**Adjusting biaxial strain in the (110) plane to set the in-plane stress of TiN (rock salt)**

Calculations with GFN1-xTB in tblite were used to find the biaxial strain in the (110) plane at which the in-plane stress of TiN (rock salt) came to 2.887 GPa, to within 0.600 GPa. Runs were available for -1.5, -0.75, +0.75 and +1.5 %, and only for these.

A first run was made at -0.75 %. It gave -2.917 GPa. It is known that more stretching needs more tensile stress. With the value too low, +1.5 % was chosen next and gave 5.598 GPa. A straight line through the last two runs reached the target at about +0.78 %. The nearest available setting was +0.75 %, which gave 2.845 GPa. The search ended here, since the result was within the tolerance.